**Dependence of the minimum direct gap of TiO2 (Pbca) on biaxial strain in the (100) plane**

We determine the biaxial strain in the (100) plane at which the minimum direct gap of TiO2 (Pbca) reaches 2.45 eV, within 0.01 eV, using PBE calculations in SIESTA 5.4.2. Calculations are available only at -1.5, 0, +1.5 and +3 %.

At 0 %, the first calculation yields 2.36 eV. This is below the target, and a single run does not show which way to move, so a second run is made at +1.5 %. It gives 2.45 eV. The target of 2.45 eV is thus met within the tolerance, and the search stops here.